Our goal is a crystal with a Debye temperature of 757.9 K, allowing 20.0 K either way. There are 8 crystals of space group R3c to choose from, and each calculation, done with SevenNet-l3i5+D3(BJ) in SevenNet, covers one of them.

We start from the volume per atom of the candidates, which earlier calculations provide:

| candidate | volume per atom (Å³) |
|---|---|
| GaInS3 | 20.295 |
| LiTaO3 | 10.626 |
| MgSiO3 | 8.430 |
| AlInO3 | 10.334 |
| ScInO3 | 12.369 |
| Na3AsSe3 | 23.877 |
| ScAlO3 | 9.832 |
| NaNbO3 | 12.243 |

Earlier results for crystals of space group R3c show that those with a larger volume per atom mostly have a lower Debye temperature. We use this to guide the choice.

Starting with AlInO3, we get 606.9 K. Being below the target, the result points to a smaller volume per atom. For MgSiO3 (volume per atom 8.430 Å³), the calculation gave 913.0 K. From the last two results, a straight line points to a volume per atom of about 9.395 Å³. Among those left, ScAlO3 is closest with 9.832 Å³. The calculation gives 765.1 K. That matches the target of 757.9 K, so the search ends with this crystal.